Share of Ge replaced by Si required for a target density in Ge5SnN8 (Pm)

The question addressed is at which share of Ge replaced by Si the density of Ge5SnN8 (Pm) comes to 5.4 g/cm³, within 0.1 g/cm³. It is answered with PBEsol calculations in SIESTA. Runs are restricted to 0, 40, 60, 80 and 100 %.

At 80 %, a value of 4.2 g/cm³ is obtained in the first run. The value lies below the target. To establish the direction, a further run is made at 40 %, which gives 4.8 g/cm³. As the last step fell short, the search continues in the same direction at 0 %, where 5.4 g/cm³ is found. With this, 5.4 g/cm³ is reached within the tolerance, and no further setting is tried.